Protocol: finding a chosen density within a set of crystals of three elements

This experiment searches 9 crystals of three elements for a density of 4.7 g/cm³, allowing 0.4 g/cm³ either way. Each candidate is calculated separately with PET-MAD-S 1.6, using UPET.

As a guide, the mean atomic mass of each candidate, already known, is listed in the following table.

| candidate | structure | mean atomic mass (u) |
|---|---|---|
| GaInAs2 | R3m | 83.60 |
| Li8TiO6 | P6_3cm | 13.29 |
| Rb4PBr | P-6m2 | 75.46 |
| VMoGe4 | Cmme | 72.90 |
| Ir2RuW | Pmm2 | 167.34 |
| Na2PdH4 | I4/mmm | 22.35 |
| LiTlGe | P6_3mc | 94.65 |
| Ga3InAs4 | P-4m2 | 77.96 |
| AlCuIr | C2/m | 94.25 |

Earlier results for crystals of three elements show that those with a higher mean atomic mass mostly have a higher density. This guides the choice of the next candidate. The first run is for AlCuIr and gives 11.8 g/cm³. The value is too high. We move to a lower mean atomic mass and take Na2PdH4 (22.35 u), which gives 2.8 g/cm³. Since the value is too low, the next crystal should have a higher mean atomic mass. The choice is VMoGe4, at 72.90 u, and it yields 8.3 g/cm³. The search ends here without a match. From the results so far and the rule that guided the search, the wanted crystal should have a mean atomic mass between 22.35 u and 72.90 u, but none of the untried candidates falls in that range. The closest result was that of Na2PdH4, with 2.8 g/cm³.